# Search among crystals of space group Cmmm for a given Young's modulus

Target: Young's modulus of 39.8 GPa, within 8.0 GPa, among 12 crystals of space group Cmmm. Method SevenNet-l3i5, program SevenNet, one candidate per run.

Values of mean nearest-neighbour distance for the candidates are known from earlier calculations and are given in the following table.

| candidate | mean nearest-neighbour distance (Å) |
|---|---|
| AlRe2B2 | 2.14 |
| HfTa3O8 | 2.17 |
| SiTeO4 | 1.86 |
| TaIrO4 | 2.01 |
| Ba3Zr2HfO9 | 2.29 |
| MnAl4NiIr2 | 2.56 |
| BaSr2Ru3O9 | 2.16 |
| ZrHfN | 2.25 |
| Hg4TeSe3 | 2.92 |
| HfTi2TaO8 | 2.01 |
| In4SbAs3 | 2.88 |
| CrGeO4 | 1.90 |

The selection was guided by earlier results for crystals of space group Cmmm, according to which those with a larger mean nearest-neighbour distance mostly have a lower Young's modulus.

The first candidate is HfTa3O8. Its Young's modulus comes out as 91.9 GPa. Since the result is too high, Ba3Zr2HfO9 follows, its mean nearest-neighbour distance being larger at 2.29 Å. It gives 228.4 GPa. Departure from the rule of thumb at Ba3Zr2HfO9: the result moved away from the target. More than the mean nearest-neighbour distance is involved. The search is continued. To bring the value down, Hg4TeSe3 is calculated (mean nearest-neighbour distance 2.92 Å, larger): 39.9 GPa. This result meets the target of 39.8 GPa, so the crystal sought has been found, after three runs.